Calculations with PBE in VASP 6.6.1 were run one candidate at a time to find which of 13 crystals that contain iodine had a minimum direct gap of 2.45 eV, within 0.10 eV.

We started from the formation energy of the candidates, which earlier calculations had already provided, as given below.

| candidate | structure | formation energy (eV/atom) |
|---|---|---|
| CsBaI3 | cubic perovskite | -1.767 |
| CsPbI2Cl | P4/mmm | -1.265 |
| CaHgI2F2 | R-3m | -1.669 |
| CsRbI8 | Pc | -0.817 |
| Sr2IN | R-3m | -1.144 |
| CsTlI2 | P-3m1 | -1.193 |
| LiAu2SbI6 | P4/m | -0.115 |
| CsSnIBrCl | P4/mmm | -1.269 |
| SrIBr | P4/nmm | -1.989 |
| CaHI | P6_3/mmc | -1.080 |
| K2ICl | R-3m | -1.768 |
| Cs2Pb2I3Cl3 | P-4m2 | -1.300 |
| Cs3Sb2I9 | P-3m1 | -1.039 |

Previous results for crystals that contain iodine pointed to a smaller minimum direct gap in those with a higher formation energy, and this served as the guide for the search.

The search began with SrIBr. Its minimum direct gap was calculated as 3.27 eV.

Since the value was too high, the next candidate had a higher formation energy. This was CaHgI2F2, with a formation energy of -1.669 eV/atom, and it gave 2.44 eV.

With this result close enough to 2.45 eV, the search among the crystals was complete.